For 8 crystals that contain strontium, the Debye temperature is calculated with SevenNet-0+D3(BJ) in SevenNet 0.13.0, candidate by candidate, until one reaches 299.65 K within 10.00 K.

Earlier calculations provide the volume per atom for the candidates as follows.

```
candidate             volume per atom (Å³)
BaSrHf2O6 (Cmmm)                    14.237
SrLi3ScTe4 (P-43m)                  32.800
BaSrF4 (Imma)                       18.497
BaSr2MgGe2O8 (P-3m1)                14.060
BaSrCa2F8 (P2/m)                    15.970
Sr2CaGa3Ge3H3 (R3)                  18.063
BaSrZr2O6 (Fm-3m)                   14.865
Sr2CdTeO6 (C2/m)                    13.964
```

Earlier results for crystals that contain strontium show that those with a larger volume per atom mostly have a lower Debye temperature. The search uses this to choose the next candidate. The first candidate is SrLi3ScTe4, with a Debye temperature of 138.42 K. Too low. The next candidate, BaSrF4, has a smaller volume per atom of 18.497 Å³ and gives 295.87 K. The result is close enough to the target, and the search stops at this crystal.